### Target volume per atom of Nb3Ga2W3 (R32): scan over biaxial strain in the (11-20) plane

The question was at which biaxial strain in the (11-20) plane the volume per atom of Nb3Ga2W3 (R32) would come to 16.756 Å³, with a tolerance of 0.009 Å³. Calculations with CHGNet 0.3.0 in the chgnet package were used to answer it. Calculations were possible only at 0, +0.5, +1 and +1.5 %, so the search was restricted to these settings.

A first run was made at +1 %. It gave 16.812 Å³. The value at that point was too high. Since stretching a crystal usually gives it more volume, the next run used +0.5 %, which gave 16.752 Å³. This was within the tolerance, and the search ended there. By interpolating between the runs, we estimated that exactly 16.756 Å³ lay at about +0.533 %.